I look among 13 crystals that contain zinc for one with a band gap of 1.79 eV, within 0.10 eV. Each candidate is calculated separately with B3LYP in VASP. Before these calculations, I relaxed the crystal structures with a different method, PBE. For each candidate I already have the mean atomic mass, shown in the table below.

\begin{tabular}{lrr}
\hline
candidate & structure & mean atomic mass (u) \\
\hline
Mg2Zn3CdO6 & C2 & 37.76 \\
HgZnTe2 & P-4m2 & 130.29 \\
ZnCdTeSe & I-4m2 & 96.09 \\
ZnHgSe2 & P6\_3mc & 105.98 \\
Zn4SeS3 & P3m1 & 54.58 \\
ZnCdTe2 & P-4m2 & 108.25 \\
Zn3Te2S & I-4m2 & 80.57 \\
MgZnO2 & P-4m2 & 30.42 \\
Zn4SnS5 & I-4m2 & 54.05 \\
ZnCd3S4 & P-43m & 66.36 \\
ZnS & zinc blende & 48.72 \\
ZnCd3Se4 & P-43m & 89.81 \\
ZnCdO2 & P-4m2 & 52.45 \\
\hline
\end{tabular}

In earlier results for crystals that contain zinc, the mean atomic mass and the band gap mostly move in opposite directions: a higher mean atomic mass usually means a smaller band gap. I let this guide the search.

Starting with ZnCd3S4, I find 2.53 eV. This is too high, so I take a crystal with a higher mean atomic mass next: ZnCd3Se4, whose mean atomic mass is 89.81 u. It gives 1.81 eV. So this crystal is the one I wanted, and I stop here.